This search covers 15 crystals that contain barium. We seek an elastic constant C44 of 68.1 GPa within 3.0 GPa. Each candidate is calculated in turn with PBE in the unnamed code. Known values of mean nearest-neighbour distance from earlier calculations:

```
candidate          structure  mean nearest-neighbour distance (Å)
Ba6GaN5             P6_3/mcm                               2.4809
CsBa2AsBr2             P-6m2                               3.4413
Ba2MoGeO6             P4/mmm                               2.1751
BaSrNb2O6             P4/mmm                               2.2123
KBa4Sb3O              I4/mcm                               2.8772
BaSr2Ti3O9             P-3m1                               2.1409
Ba2MnHgS4             P4/mmm                               2.5812
BaSnO3      cubic perovskite                               2.2610
Ba3V2O7               I4/mmm                               2.1612
BaSe               rock salt                               3.3287
BaSc4Si3              P4/mmm                               2.8450
BaLaNi2O6             P4/mmm                               2.0917
Ba2ZrPbO6             P4/mmm                               2.2963
BaS                rock salt                               3.2142
BaSnSeO2              P4/mmm                               2.4472
```

For crystals that contain barium, mean nearest-neighbour distance and elastic constant C44 mostly move in opposite directions in earlier results. A larger mean nearest-neighbour distance therefore suggests a lower elastic constant C44.

The search begins with Ba2MnHgS4, which gives 3.2 GPa. Since the value is too low, we try BaLaNi2O6. Its mean nearest-neighbour distance of 2.0917 Å is smaller. The result is 82.5 GPa. By a straight line through the last two points, the target lies near a mean nearest-neighbour distance of 2.1806 Å. We take Ba2MoGeO6, with 2.1751 Å, and obtain 92.5 GPa. The value for Ba2MoGeO6 moved away from the target. Thus mean nearest-neighbour distance is not the only factor. We go on. Since the value is too high, we try Ba6GaN5. Its mean nearest-neighbour distance of 2.4809 Å is larger. The result is 5.3 GPa. A straight line through the last two results puts the target at a mean nearest-neighbour distance of about 2.2607 Å. Of the remaining candidates, BaSnO3 comes nearest, at 2.2610 Å. It gives 89.5 GPa. A straight line gives about 2.3169 Å for the mean nearest-neighbour distance. Among the remaining crystals, Ba2ZrPbO6 (2.2963 Å) is nearest. The result is 68.4 GPa. This crystal is the one sought, and the search stops.